For Au2PbP2 (Cmcm), we searched for the biaxial strain in the (010) plane yielding an in-plane stress of -1.84 GPa within 0.30 GPa, with each run calculated at the PBE level in the unnamed code. Runs can be carried out only at -1.5, -0.75, +0.75 and +1.5 %, with no intermediate settings.

The search starts at +0.75 % with a result of 1.21 GPa. So far the value is too high. It is known that more stretching needs more tensile stress, and the search therefore continues with -0.75 %, for which we obtain -1.31 GPa. Moving in the same direction to -1.5 %, since the last step had not gone far enough, we find -2.72 GPa. Between the neighbouring settings -1.5 % and -0.75 %, the result passes through the target of -1.84 GPa, yet neither of them lies within the tolerance. The setting -0.75 % comes closest, giving -1.31 GPa, and a straight line between the two results reaches the target at about -1.03 %.

A full record of these runs, arranged in the order in which they were performed, is given in the table that follows.

| strain (%) | in-plane stress (GPa) |
|---|---|
| 0.75 | 1.21 |
| -0.75 | -1.31 |
| -1.5 | -2.72 |